We have 11 crystals of space group P-1, and we want the one whose shear modulus comes to 67 GPa, give or take 3 GPa. Each candidate gets its own MACE-MPA-0+D3(BJ) calculation in MACE 0.3.16. We start from what earlier calculations tell us about the formation energy of each candidate:

```
candidate       formation energy (eV/atom)
CaAl2Ga2O7                         -2.7767
Sb4Te3Se3                          -0.2050
NbAsO4                             -2.1386
Ba2Sr2ZrHf3O12                     -3.5838
SiGeSn2O8                          -2.1057
LiBH8O7                            -1.4449
Ga2Ge4O11                          -1.8502
La4ScIn3O12                        -3.0246
RbBH8O7                            -1.4262
Na2ZnSnO4                          -1.8631
In2Ge4O11                          -1.6758
```

Earlier results give a useful rule for crystals of space group P-1: where the formation energy is higher, the shear modulus is mostly lower. We let this guide the choice.

First up is Ga2Ge4O11, with a shear modulus of 28 GPa. This is below the target. The next crystal is CaAl2Ga2O7, whose formation energy of -2.7767 eV/atom is lower. It gives 40 GPa. As the result falls short of the target, Ba2Sr2ZrHf3O12, with a lower formation energy of -3.5838 eV/atom, is calculated next and gives 89 GPa. A straight line through the last two results puts the target at a formation energy of about -3.2214 eV/atom. Of the crystals left, La4ScIn3O12 comes closest with -3.0246 eV/atom, and it gives 65 GPa. That matches the target of 67 GPa, and we can stop after four runs.